Using LDA in the unnamed plane-wave code, I searched 11 point defects in crystals that contain silicon for a maximum gap near the Fermi level of 1.687 eV, within 0.200 eV, one calculation at a time.

Here is the distance to the site's neighbours of each candidate, as found in earlier calculations.

```
candidate,crystal structure,defect,mean distance to neighbours (Å)
SiO2,P4_2/mnm,"F-doped, cell of 24 atoms",1.9543
ZrSiGe2O8,C2/m,"Bi-doped, cell of 48 atoms",2.1489
ZrHfSi2O8,I-4m2,"Ga-doped, cell of 48 atoms",1.7887
Si3Ge3N8,Imm2,"Al-doped, cell of 28 atoms",1.8613
MgSiO3,R-3,"Sn-doped, cell of 70 atoms",2.3132
Li2SiO3,Cmc2_1,"Cd-doped, cell of 36 atoms",2.3020
Si3SnC4,P-43m,"Al-doped, cell of 64 atoms",1.9786
SiGe3,C2/m,"P-doped, cell of 48 atoms",2.3819
Si7Ge3,Cm,"As-doped, cell of 30 atoms",2.4160
SiC,wurtzite,"N-doped, cell of 36 atoms",1.8940
Si7SnC8,F-43m,3.12% As,2.2400
```

Among point defects in crystals that contain silicon, earlier results suggest that a larger distance to the site's neighbours mostly goes with a smaller maximum gap near the Fermi level. That gave me a way to choose.

First up is Ga-doped ZrHfSi2O8, with a maximum gap near the Fermi level of 4.760 eV.

That is too high, so next comes a crystal with a larger distance to the site's neighbours: Si7SnC8 with 3.12% As, with 2.2400 Å. It gives 1.126 eV.

A straight line through the last two results puts the target at a distance to the site's neighbours of about 2.1703 Å. Of the remaining candidates, Bi-doped ZrSiGe2O8 comes nearest (2.1489 Å), and it gives 1.256 eV.

By a straight line through the last two points, the target should lie at a distance to the site's neighbours near 1.8469 Å. I chose Al-doped Si3Ge3N8 (1.8613 Å) and got 2.139 eV.

Fitting a straight line to the last two results suggests a distance to the site's neighbours of about 2.0085 Å. The nearest remaining candidate, Al-doped Si3SnC4 with 1.9786 Å, gives 1.671 eV.

With this, the search is over: this crystal is the one I was after.